Candidates are drawn from 10 crystals of space group R3m, and for each in turn the minimum optical phonon frequency is calculated with PET-OMAD-S in UPET 0.3.1. The aim is a value of 73.1 cm⁻¹, within 3.0 cm⁻¹.

Values of the mean nearest-neighbour distance from earlier calculations are given for each candidate in the table below.

```
candidate    mean nearest-neighbour distance (Å)
ZnHgTeS                                   2.4476
Al3InBAs5                                 2.3655
Si9Ge                                     2.3547
Ge2SnPb2                                  2.6980
ZrHfRu2Sb2                                2.7007
Sc3AlInN5                                 2.1958
Ge11Sn3                                   2.5028
ZnInPTe                                   2.4601
MgSnN2                                    2.0481
Ga2In5SbAs6                               2.5797
```

In earlier results for crystals of space group R3m, those with a larger mean nearest-neighbour distance have mostly shown a lower minimum optical phonon frequency. The search makes use of this.

Starting with MgSnN2, one obtains 122.5 cm⁻¹.

The result exceeds the target. The next candidate is therefore Al3InBAs5, whose mean nearest-neighbour distance is larger at 2.3655 Å, and it yields 35.0 cm⁻¹.

The straight line through the two most recent results meets the target at a mean nearest-neighbour distance of about 2.2273 Å. Nearest of the rest is Sc3AlInN5, at 2.1958 Å, with a result of 98.5 cm⁻¹.

With the result above the target, Si9Ge follows, having a mean nearest-neighbour distance of 2.3547 Å, which is larger. Its result is 64.1 cm⁻¹.

The mean nearest-neighbour distance of the wanted crystal should lie between 2.1958 Å and 2.3547 Å, on the evidence of the results so far and the rule behind the search. No untried candidate is to be found there, so the search stopped after four runs. The nearest result was 64.1 cm⁻¹, for Si9Ge.